Tuning the mean nearest-neighbour distance of Ni3Sn2S2 (R-3m) by pressure

For Ni3Sn2S2 (R-3m), the pressure is varied until the mean nearest-neighbour distance comes within 0.0020 Å of 2.2564 Å, with each setting calculated in VASP 6.6.1 at the LDA level. Only the settings 0, 5, 10, 15 and 20 GPa are available for runs.

The search is started at 0 GPa, where 2.2970 Å is found. The value obtained so far is too high. Since pressure usually brings the atoms closer together, the next run is made with 10 GPa, which gives 2.2691 Å. A straight line through the last two runs reaches the target at about 14.6 GPa. The nearest available setting, 15 GPa, is used next and gives 2.2576 Å. This is within the tolerance around the target of 2.2564 Å, and the search is ended after three runs.

The runs are summarized in the following table in chronological order.

```
pressure (GPa),mean nearest-neighbour distance (Å)
0,2.2970
10,2.2691
15,2.2576
```